### Finding a crystal with a target elastic constant C44 among crystals that contain europium

The aim was to find, among 8 crystals that contain europium, a crystal whose elastic constant C44 is 44.39 GPa to within 1.00 GPa. Each candidate was calculated separately using PBE in the unnamed code. The formation energy of each candidate is known from earlier calculations and is listed below.

\begin{tabular}{lr}
\hline
candidate & formation energy (eV/atom) \\
\hline
Eu3CdO4 (Pm-3m) & -2.3594 \\
SrEu3O4 (Pm-3m) & -2.7600 \\
Eu3CoO4 (Pm-3m) & -2.2148 \\
Eu3Te2S (P-3m1) & -1.8291 \\
Eu2TeS (P4/mmm) & -1.8359 \\
CaEu (WC type) & 0.0037 \\
BaEu3O4 (Pm-3m) & -2.6484 \\
BaEuSi4 (P-3m1) & -0.4359 \\
\hline
\end{tabular}

For crystals that contain europium, previous results indicate that the formation energy and the elastic constant C44 tend to move in opposite directions: where the formation energy is higher, the elastic constant C44 is mostly lower. This informs the order of candidates. The calculation for Eu3Te2S, the first candidate, gives 37.52 GPa. The value is too low. Moving to a lower formation energy, the next candidate was Eu3CoO4, with -2.2148 eV/atom, and it gave 45.31 GPa. This crystal is accordingly the one that was being looked for, and no further candidates need to be examined.